The question is at which biaxial strain in the (0001) plane the Fermi velocity of CoCuAg2 (P-6m2) reaches 4.096 ×10⁵ m/s, within 0.009 ×10⁵ m/s. We answer it with WC calculations in Quantum ESPRESSO. The atoms sit where a prior PBE relaxation put them. The settings we can actually compute are -0.5, 0, +0.5 and +1 %, and no others.

We start at 0 % and get 4.152 ×10⁵ m/s.

This is above the target, and one run is not enough to know which way to move. At -0.5 % the result is 4.209 ×10⁵ m/s.

The linear estimate from the last two runs is about +0.49 %. The nearest setting we can use is +0.5 %: 4.095 ×10⁵ m/s.

That is inside the tolerance. No further runs are needed.